The aim was to find the strain along [001] under uniaxial stress at which the maximum zone-centre phonon frequency without LO shift of BaTiO3 (P4mm) came to 593 cm⁻¹, within 2 cm⁻¹. The runs used PBE in VASP 6.6.1. Only a fixed set of settings was available for the simulations: -0.8, 0, +0.8 and +1.6 %.

Starting at 0 %, the calculation returned 572 cm⁻¹. The first value was too low. Without knowing which way to move, we ran a second calculation at -0.8 %, which gave 562 cm⁻¹. Fitting a straight line to the last two runs gave an estimate of about +1.68 %. The closest available setting was +1.6 %, and it yielded 594 cm⁻¹. With that, the target of 593 cm⁻¹ was met, and the search stopped.